Problem: find one of 13 crystals of space group Imm2 with a mean nearest-neighbour distance of 1.99 Å, allowing 0.03 Å. Calculations use LAK in VASP, one candidate at a time.

Known values of the mean atomic mass for the candidates are as follows.

```
candidate,mean atomic mass (u)
BaSrPb2O6,74
LaYAl2O6,38
EuAl2In2,87
Si2Ge3Sn,65
Zr2NbCN2,53
TaNbSb2,129
Ti2Ta2NbC5,61
SiGe5,65
Mg3Te2Se,68
Si2GeSnC2,45
HfTiPb2O6,74
Si4Ge3Sn3,69
AlGaInN3,42
```

The choice is guided by a trend seen in earlier results for crystals of space group Imm2: a higher mean atomic mass mostly comes with a larger mean nearest-neighbour distance.

The first candidate is Zr2NbCN2. Its mean nearest-neighbour distance comes out as 2.26 Å. The result exceeds the target. We therefore choose AlGaInN3, whose mean atomic mass is lower (42 u), and obtain 1.98 Å. The result meets the target of 1.99 Å, so this is the crystal that was looked for.